At what pressure does the band gap of BP (zinc blende) reach 1.250 eV, to within 0.005 eV? In this example we answer that question with PBE calculations in GPAW. We are limited to a fixed set of settings here, namely 0, 3, 6 and 12 GPa, so no other values can be chosen.

At 12 GPa, the first run comes out at 1.162 eV. Our first run sat at one end of the range of settings, and the value it gave was too low. The only way forward is towards the other end, so we try 3 GPa next and obtain 1.227 eV. If we draw a straight line through the last two results, it meets the target at roughly -0.2 GPa. We therefore run at 0 GPa, the closest available setting, and get 1.252 eV. That is close enough to the target of 1.250 eV, and we can stop.